In this example we ask at which share of Si replaced by Ge the Debye temperature of Si (diamond) reaches 610 K, within 10 K. We answer the question with calculations using PET-OMat-S in UPET 0.3.1. The available settings are limited to 0, 12.5, 50, 75 and 100 %, and the answer must be sought among these.

Our starting point is 75 %, which gives 380 K. So far the result is too low. To find out which direction raises it, we try 100 % and obtain 329 K. The last step went the wrong way, so we turn to the other side and try 50 %. This gives 439 K. We moved the right way, but not far enough. The next run is therefore at 12.5 %, further on, and gives 560 K. We are still short of the target, although the direction is right. We therefore proceed to 0 % and find 616 K. The value agrees with the target of 610 K within the tolerance, which concludes the search after five runs.